**A wanted maximum zone-centre phonon frequency without LO shift and where to find it among crystals that contain tin**

Using PET-OMAD-S in UPET, we calculate the maximum zone-centre phonon frequency without LO shift of 13 crystals that contain tin one at a time until we find one that reaches 763.0 cm⁻¹ within 30.0 cm⁻¹.

The following table summarises the mean nearest-neighbour distance for all candidates, as obtained in earlier calculations.

| candidate | structure | mean nearest-neighbour distance (Å) |
|---|---|---|
| Ge3Sn3N8 | C2 | 1.888 |
| Ge2Sn2SeS | P4mm | 2.748 |
| SnC | R-3m | 1.866 |
| Ag9Sn5 | P3m1 | 2.902 |
| LiPd2Sn | Heusler | 2.706 |
| Ru4Si3Sn | R3 | 2.432 |
| Sn2TeSe | R-3m | 3.025 |
| Sn3N4 | P31c | 2.030 |
| AgAuSn | R3m | 2.827 |
| PtSn3S8 | R-3m | 2.463 |
| SnC7 | P-43m | 1.704 |
| Si7Sn | Amm2 | 2.378 |
| Si5Ge7Sn2 | Imm2 | 2.425 |

Among crystals that contain tin, a larger mean nearest-neighbour distance has mostly gone together with a lower maximum zone-centre phonon frequency without LO shift in earlier results. We use this trend to decide which candidate to try next.

1. Beginning with AgAuSn, we find a maximum zone-centre phonon frequency without LO shift of 163.3 cm⁻¹.
2. As the last result is too low, we pick Sn3N4, whose mean nearest-neighbour distance of 2.030 Å is smaller, and find 757.2 cm⁻¹.

Since this is within the tolerance of the target, this crystal is the one we were looking for.